## Finding a wanted shear modulus among crystals that contain niobium

I used PBE in the unnamed plane-wave code to find which of 11 crystals that contain niobium reaches a shear modulus of 43.71 GPa. The tolerance was 2.00 GPa, and each run covered one candidate. Earlier calculations give the volume per atom of each candidate. Here they are:

```
candidate       structure  volume per atom (Å³)
NbVSi2               Pmmm                 14.52
Nb3Sb               Pm-3n                 18.56
Ba2ZrNbO6          P4/mmm                 14.56
Zr2TaNbSi4           Pmmm                 16.93
Ti4Ta2NbVSi8         Cmmm                 14.96
Na2TaNbO6            P4/m                 12.24
NbPb2              P6_222                 23.70
Na3LiNb2Sb2O12         R3                 11.79
TaNbN2             P4/mmm                 10.78
Nb3CN2               C2/m                 10.99
NbVW2                  Cm                 15.90
```

Among crystals that contain niobium, a larger volume per atom mostly goes with a lower shear modulus. That is what earlier results show. It guided my choice here.

The first candidate is NbVW2. Its shear modulus comes out as 73.43 GPa.

That is too high. So the next candidate has a larger volume per atom: Nb3Sb, at 18.56 Å³. It gives 82.48 GPa.

The rule of thumb doesn't hold for Nb3Sb. Its result moved away from the target, so volume per atom is not the whole story. Since the result exceeds the target, we turn to a larger volume per atom and take NbPb2, with 23.70 Å³, which gives 44.07 GPa.

So this is the crystal that meets 43.71 GPa.